At which share of Ni replaced by Pt does the volume per atom of NiSi2 (fluorite) come to 13.846 Å³, within 0.100 Å³? I answered this with calculations using PET-OMAD-S in UPET. Only 0, 25, 50, 75 and 100 % can be used as settings.

The first run, at 50 %, gives 14.508 Å³. Because the result is too high and a single point gives no direction, the next run was at 25 %. It yields 13.811 Å³. The value is within the tolerance, so the search was complete after two runs. Interpolated between the calculated points, the setting for exactly 13.846 Å³ is roughly 26.3 %.